Which of 14 films that contain tantalum has a density of states near the Fermi level of 0.972 states/eV per atom, to within 0.030 states/eV per atom? Candidates are calculated one after another with PBE in VASP. The following table lists the mean nearest-neighbour distance of the candidates, taken from previous calculations.

| candidate | crystal structure | film | mean nearest-neighbour distance (Å) |
|---|---|---|---|
| TaNb3V2N6(10-10) | P-62m | 4.3 Å | 2.0371 |
| TaNbW3(110) | I4mm | 9.1 Å | 2.7114 |
| TaNb2Mo(010) | – | 9 Å, Ta at the surface | 2.7788 |
| Ta2AsP(11-20) | P-6m2 | 10.1 Å | 2.5282 |
| Ta2NbC3(010) | Immm | 6.7 Å | 2.1651 |
| Ta2Mo(001) | Fmmm | 13.6 Å | 2.7029 |
| TaNbP2(100) | Imm2 | 10.0 Å | 2.5013 |
| TaV(100) | Cmmm | 9.7 Å | 2.6255 |
| Ta2Co(101) | I4/mcm | 7.7 Å | 2.4897 |
| TaWMo(010) | Fmm2 | 6.9 Å | 2.7362 |
| Ta2MoN3(11-20) | – | 9 Å, Mo at the surface | 2.1505 |
| TaNbC2(11-20) | P-6m2 | 5.6 Å | 2.0856 |
| Hf2Ta5B7(110) | – | 11 Å, Hf at the surface | 2.2834 |
| Ta3CN2(010) | Ama2 | 13.6 Å | 2.0654 |

Earlier results for films that contain tantalum show that those with a larger mean nearest-neighbour distance mostly have a higher density of states near the Fermi level. This trend guides the choice of the next candidate.

Calculated first, TaNb2Mo(010) gives a density of states near the Fermi level of 1.032 states/eV per atom. Too high, so TaWMo(010) is tried next, with a smaller mean nearest-neighbour distance of 2.7362 Å. Its result is 0.983 states/eV per atom. This crystal therefore meets the target of 0.972 states/eV per atom within the tolerance and is the one sought.